This report tracks a search for the pressure that brings the lattice parameter b of TiSnPb2O6 (Pmm2) to 7.866 Å within 0.004 Å, using PBEsol in SIESTA. At present, runs can be done only at 0, 2, 4, 6 and 8 GPa.

We start at 0 GPa and obtain 7.955 Å. The value so far is too high. Since pressure usually shortens the lattice parameters, the next run used 4 GPa, which gave 7.911 Å. A straight line through the last two results meets the target at about 8.1 GPa, so we run at the nearest available setting, 8 GPa, and get 7.866 Å. That lies within tolerance of the target of 7.866 Å. The search ends after three runs.

The table lists every run above in the order it was made.

```
pressure (GPa)  b (Å)
0               7.955
4               7.911
8               7.866
```